The task is to find which of 11 crystals that contain indium has a minimum direct gap of 1.22 eV, to within 0.06 eV. Calculations with r2SCAN in the unnamed plane-wave code give the minimum direct gap of one candidate at a time. Previous calculations fix the mean nearest-neighbour distance of every candidate. The table below gathers these results.

| candidate | structure | mean nearest-neighbour distance (Å) |
|---|---|---|
| ScInN2 | Pmn2_1 | 2.11 |
| AlIn3AsP3 | Cm | 2.46 |
| Ga2InAs3 | P3m1 | 2.48 |
| Al3In5As4P4 | Cm | 2.48 |
| Al3InSb4 | R3m | 2.69 |
| ZnInAsTe | R3m | 2.54 |
| Y2Sc5InN8 | P4/mmm | 2.29 |
| AlGaInN3 | I4mm | 2.00 |
| InTlSe2 | I4/mcm | 2.83 |
| Al3In2As3P2 | R3m | 2.46 |
| InBi2BrO4 | P4/mmm | 2.39 |

Among crystals that contain indium, a larger mean nearest-neighbour distance mostly goes with a smaller minimum direct gap, as earlier results show. The search uses this to pick candidates. First in line is ScInN2, with a calculated minimum direct gap of 1.93 eV. Since the value is too high, the search moves to InBi2BrO4, whose mean nearest-neighbour distance is larger at 2.39 Å. Its result is 2.52 eV. The result for InBi2BrO4 runs against the rule of thumb and moves away from the target. Since the mean nearest-neighbour distance is not the whole story, the search carries on. Since the value is too high, the search moves to InTlSe2, whose mean nearest-neighbour distance is larger at 2.83 Å. Its result is 1.04 eV. A linear estimate calls for a mean nearest-neighbour distance of about 2.78 Å. The nearest candidate still untried is Al3InSb4, at 2.69 Å, and its result is 1.20 eV. At 1.20 eV, Al3InSb4 lies close enough to 1.22 eV, and four runs complete the search.